Looking through crystals of four elements for the right minimum direct gap

Here the task was to find, among 10 crystals of four elements, a crystal with a minimum direct gap of 3.1 eV (tolerance 0.1 eV). We worked through them one by one with HSE06@PBE calculations in GPAW. All the crystal structures had been relaxed beforehand with PBE, and those were the structures the calculations used.

This was the mean atomic mass we already knew for each candidate:

```
candidate   structure  mean atomic mass (u)
Al5GaAs3P3         Cm                 43.53
SnPb4Te4Se       Imm2                153.69
Cs2Al2SO3        R-3m                 49.98
Zn2Hg2SeS3       Pmm2                 88.39
CaZn2HgS4        P3m1                 62.46
LaNbSn2O6        C2/m                 56.52
Lu2YAl3O9        Cmmm                 44.25
Mg2ZnTe2S        P3m1                 66.88
ZnCd2Se2S          Cm                 80.03
Ba2NaLiAs2      P-62m                 75.74
```

Earlier results for crystals of four elements showed that those with a higher mean atomic mass mostly had a smaller minimum direct gap. We used that to guide the choice.

1. Our first calculation was for Zn2Hg2SeS3 and gave a minimum direct gap of 1.2 eV.
2. It was too low, so we went for a crystal with a lower mean atomic mass. That was Cs2Al2SO3, at 49.98 u, and it came out at 4.8 eV.
3. Going by a straight line through the two latest results, we wanted a mean atomic mass near 68.12 u. That pointed to Mg2ZnTe2S, with 66.88 u, which gave 1.3 eV.
4. We drew a straight line through the last two points, which hit the target at a mean atomic mass of about 58.19 u. The closest remaining candidate was LaNbSn2O6 (56.52 u), and it came out at 3.1 eV.

That matched the target of 3.1 eV, and the search ended after four runs.